This search uses optB88-vdW in VASP to calculate the elastic constant C44 of 9 crystals that contain lead, one at a time, until one comes to 80.5 GPa within 2.0 GPa. Here is the mean nearest-neighbour distance for each candidate, taken from earlier calculations.

| candidate | structure | mean nearest-neighbour distance (Å) |
|---|---|---|
| Ba3PbO | Pm-3m | 2.9814 |
| HfPbO3 | cubic perovskite | 2.2386 |
| PbZrO3 | cubic perovskite | 2.2578 |
| SnPbO3 | cubic perovskite | 2.2218 |
| Ca3PbO | Pm-3m | 2.6154 |
| YPb3 | Cu3Au type | 3.4499 |
| Sr3PbO | Pm-3m | 2.7945 |
| Pb3SeS2 | P-3m1 | 3.0129 |
| PbTiO3 | cubic perovskite | 2.1378 |

In earlier results for crystals that contain lead, a lower elastic constant C44 mostly came with a larger mean nearest-neighbour distance, so the mean nearest-neighbour distance serves as a guide.

The first candidate is Ca3PbO, with an elastic constant C44 of 51.5 GPa. That is too low, so a crystal with a smaller mean nearest-neighbour distance is next: PbTiO3, whose mean nearest-neighbour distance is 2.1378 Å. It gives 101.0 GPa. Using a linear estimate, a mean nearest-neighbour distance of about 2.3356 Å should hit the target. The best match left is PbZrO3, with 2.2578 Å, and its result is 65.6 GPa. A linear estimate from the last two results points to a mean nearest-neighbour distance of about 2.2073 Å. The closest remaining candidate is SnPbO3 (2.2218 Å), which gives 79.4 GPa. This crystal meets the target, so the search is done.